Goal: find, among 16 crystals that contain nickel, a crystal whose Debye temperature is 330 K within 8 K. Calculations use PET-OMat-S in UPET, one candidate at a time.

Known mean nearest-neighbour distances of the candidates, taken from earlier calculations:

| candidate | structure | mean nearest-neighbour distance (Å) |
|---|---|---|
| CoNi2PdPt | Pc | 2.5543 |
| AlCoNi2 | R3m | 2.4581 |
| CoNiPt2 | R-3m | 2.6393 |
| FeNi3Pt4 | P4mm | 2.5867 |
| Ni3CuAu2Sn6 | P-3m1 | 2.6140 |
| Co4Ni5Cu3 | Pmm2 | 2.4784 |
| Y4Mg2Ni2CuAg | Amm2 | 2.7905 |
| NiGe | NiAs type | 2.4362 |
| FeNi2 | P-6m2 | 2.4934 |
| Hf4Ni7Ge6 | Im-3m | 2.5367 |
| InNi3AgBi | P3m1 | 2.6452 |
| Al8CoNi3 | Pm-3m | 2.4445 |
| ZrHfNiP | P2_1/m | 2.4945 |
| In3CoNi2 | Cmmm | 2.6113 |
| NiPtIr2Si4 | Pm | 2.3911 |
| Ni3PdGe4 | Pm | 2.3996 |

Earlier results for crystals that contain nickel show that those with a larger mean nearest-neighbour distance mostly have a lower Debye temperature. This guides the choice among the candidates. Starting with Y4Mg2Ni2CuAg, the result is 247 K. Too low. Next is InNi3AgBi, which has a smaller mean nearest-neighbour distance (2.6452 Å), giving 207 K. Against expectation, InNi3AgBi lands further from the target. Clearly mean nearest-neighbour distance is not the only factor, and the search continues. With the value too low, Co4Ni5Cu3 comes next for its smaller mean nearest-neighbour distance of 2.4784 Å, and it gives 436 K. A linear estimate from the last two results places the target near a mean nearest-neighbour distance of 2.5556 Å. The closest remaining candidate is CoNi2PdPt (2.5543 Å), which gives 375 K. The two most recent results, joined by a straight line, point to a mean nearest-neighbour distance of roughly 2.6103 Å. In3CoNi2, with 2.6113 Å, is the nearest remaining candidate, and its calculation gave 306 K. The linear estimate from the last two results is a mean nearest-neighbour distance of about 2.5915 Å. Of the crystals left, FeNi3Pt4, at 2.5867 Å, is nearest, and it gives 322 K. Found it. This crystal meets the tolerance after six runs.